### Tuning the c-axis lattice thermal conductivity at 300 K of B (R-3m) by pressure

The question is which pressure brings the c-axis lattice thermal conductivity at 300 K of B (R-3m) to 179.46 W/(m K), with a tolerance of 1.00 W/(m K). It is answered with PBEsol calculations in GPAW 26.7.0. The available settings are limited to 0, 2.5, 5, 7.5 and 10 GPa.

The first run, at 0 GPa, gives 167.55 W/(m K). Starting from an extreme setting gave a value that is too low. That leaves settings on one side only, and the next run, with 5 GPa, gives 179.24 W/(m K). This meets the target within the tolerance. The search ends after two runs.